The aim here is to find the biaxial strain in the (0001) plane at which MgSnO3 (R-3) attains a volume per atom of 11.24 Å³, to within 0.01 Å³. The answer comes from calculations with rigid-ion Morse, run in LAMMPS. Within this study, a crystal can be computed at -1.5, -1, -0.5 and 0 % only.

At 0 %, the starting point, the calculation returns 11.45 Å³.
It is well established that stretching a crystal usually gives it more volume. As the current result was too high, the setting -1 % was the sensible next choice, and it returned 11.31 Å³.
Drawing a straight line through the last two points places the target near -1.50 %. The run is made at -1.5 %, the nearest possible setting, and returns 11.24 Å³.
The value is acceptably close to 11.24 Å³, and no further runs are required.